Crystals of space group R3 screened by transverse speed of sound

Question: which of the 13 crystals of space group R3 has a transverse speed of sound of 4.04 km/s, within 0.07 km/s? The transverse speed of sound is calculated with MACE-MPA-0 in MACE, one candidate at a time.

Already available for all candidates is the mean atomic mass:

| candidate | mean atomic mass (u) |
|---|---|
| MnCo3Ge3Pb | 82 |
| Li2ZrMoO6 | 30 |
| NaSn2BiO6 | 57 |
| ZnCdGePbO6 | 55 |
| LaYCr2O6 | 43 |
| SrSc2SnO6 | 39 |
| Ta2PbO6 | 74 |
| GaCuSiSnO6 | 38 |
| VAlNi2O6 | 29 |
| YAl2GaO6 | 31 |
| KNaSb2O6 | 40 |
| LaAl3O6 | 32 |
| Li4TaNb3O12 | 34 |

Trend for crystals of space group R3 from earlier results: higher mean atomic mass, mostly lower transverse speed of sound. The candidates are chosen accordingly.

Run 1, SrSc2SnO6: 3.57 km/s.

Too low. Next candidate, lower in mean atomic mass: VAlNi2O6 (29 u), with 4.06 km/s.

The target is 4.04 km/s, and this crystal meets it. Total: two runs.